**Share of Sn replaced by In as a handle on the lattice parameter c of Ge2Sn2C (Cm)**

The question here is which share of Sn replaced by In brings the lattice parameter c of Ge2Sn2C (Cm) to 9.9762 Å, with a tolerance of 0.0030 Å. The runs were done with PET-MAD-S 1.6 in UPET 0.3.1. We can run the calculations at 0, 8.33, 12.5 and 25 %, and at no other settings.

Starting at 0 %, we get 10.0081 Å.

Starting from an extreme setting gave a value that is too high. That leaves settings on one side only, and the next run, with 8.33 %, gives 9.9770 Å.

The result lies within the tolerance, and the search is done after two runs.